Among 12 crystals that contain indium, a crystal with a longitudinal speed of sound within 0.1 km/s of 2.9 km/s is sought. Each candidate is calculated in turn with r2SCAN+rVV10, using VASP.

The mean nearest-neighbour distance of each candidate, known from earlier calculations, is listed below.

| candidate | mean nearest-neighbour distance (Å) |
|---|---|
| InSb (zinc blende) | 2.8262 |
| InBSbP (R3m) | 2.1936 |
| In4AsP3 (P-43m) | 2.5635 |
| GaIn3As4 (Pmm2) | 2.5436 |
| InN (zinc blende) | 2.1614 |
| InP (zinc blende) | 2.5482 |
| InAs (zinc blende) | 2.6354 |
| InBi (zinc blende) | 2.9139 |
| InAs (wurtzite) | 2.6332 |
| In3As2P (I-4m2) | 2.5973 |
| GaIn3Sb4 (P-43m) | 2.7321 |
| InP (wurtzite) | 2.5465 |

Since earlier results for crystals that contain indium mostly pair a larger mean nearest-neighbour distance with a lower longitudinal speed of sound, the candidates are chosen accordingly. A first calculation for In4AsP3 gives 4.7 km/s. Above the target, the search moves to a larger mean nearest-neighbour distance and takes InBi (2.9139 Å). This gives 2.9 km/s. With a result inside the tolerance, this is the crystal sought, found after two runs.